We want to find the share of O replaced by N at which KLaTi2O6 (P4/mmm) has a maximum gap near the Fermi level of 0.9 eV, to within 0.1 eV. The calculations use r2SCAN in VASP. Calculations can be done at 0, 4.17, 8.33 and 16.67 % and at no other settings.

The first run, at 8.33 %, gives 1.1 eV.

That is too high, and one run cannot tell us which way to go, so we try 4.17 % next. It gives 1.4 eV.

Wrong direction. Going to the other side, at 16.67 %, we get 0.9 eV.

This lands close enough to 0.9 eV, and we stop.